The task here is to find the pressure at which the lattice parameter a of HfTi2NbO8 (Pmmm) comes to 3.003 Å, within 0.004 Å. We answer it by calculation with PBEsol in GPAW 26.7.0. Only a discrete set of settings can be examined here, namely 0, 4, 8 and 16 GPa.

At 0 GPa, the starting point, the result is 3.037 Å. It helps here to recall that pressure usually shortens the lattice parameters. The value obtained so far is too high, so the next run uses 8 GPa, on the side this indicates, and yields 3.013 Å.

The last step went the right way but not far enough, so the next run is made further on, at 16 GPa. It gives 2.992 Å. Here the search finds no suitable setting. The target of 3.003 Å falls between the results for 8 GPa and 16 GPa, yet both miss it by more than the tolerance. The best available choice is 8 GPa, with 3.013 Å. Linear interpolation between the two results suggests the target would be met at about 11.8 GPa.

The table below lists every run described above, in the order in which it was made.

| pressure (GPa) | a (Å) |
|---|---|
| 0 | 3.037 |
| 8 | 3.013 |
| 16 | 2.992 |